### Search over pressure for a target maximum zone-centre phonon frequency without LO shift in ScCu2 (I4/mmm)

Using UPET with PET-OMAD-S, we look for the pressure at which the maximum zone-centre phonon frequency without LO shift of ScCu2 (I4/mmm) comes to 300.6 cm⁻¹, to within 2.0 cm⁻¹. At settings other than 0, 5, 10 and 15 GPa, no runs can be done.

At 15 GPa, the first run gives 313.2 cm⁻¹.

Too high: that was the outcome of the first run, made at the end of the available range. With the search now confined to one side, 10 GPa is tried next and gives 299.3 cm⁻¹.

This falls within the tolerance, so the search for 300.6 cm⁻¹ ends with two runs.

Between the runs, an interpolation places exactly 300.6 cm⁻¹ at about 10.47 GPa.